Among 10 crystals that contain oxygen, which one has a band gap of 3.6 eV, within 0.1 eV? I find out with PBE calculations in Quantum ESPRESSO, one crystal at a time.

I list the known mean atomic mass for each candidate here.

| candidate | structure | mean atomic mass (u) |
|---|---|---|
| Sr2LaIrO6 | R-3 | 60.24 |
| YSc2BiO6 | P-3m1 | 48.38 |
| Na6TaNbO16 | C2 | 27.82 |
| Ba2TiRuO6 | P4/mmm | 51.96 |
| Ba3Ti2SnO9 | Amm2 | 51.36 |
| BaSrPtO4 | I4mm | 69.15 |
| Ca2TiSnO6 | I4/m | 34.27 |
| BeAl2O4 | Pnma | 18.14 |
| CrGaO3 | R3c | 33.94 |
| Mg3ZnSi2O8 | R-3m | 23.03 |

Among crystals that contain oxygen, earlier results show that a higher mean atomic mass mostly comes with a smaller band gap. So I use the mean atomic mass to decide which candidate to try.

The first candidate is Sr2LaIrO6, and its band gap comes out as 0.0 eV. Too low. The next candidate should have a lower mean atomic mass, so I pick Na6TaNbO16 (27.82 u), which gives 2.8 eV. From a linear estimate through the last two results, I expect the target near a mean atomic mass of 18.56 u. The closest remaining candidate is BeAl2O4, at 18.14 u. It yields 6.1 eV. By a straight line through the two latest results, the target should lie at a mean atomic mass near 25.47 u. The remaining crystal closest to this is Mg3ZnSi2O8 (23.03 u). Its result is 3.6 eV. So this crystal is the one I wanted, and I stop here.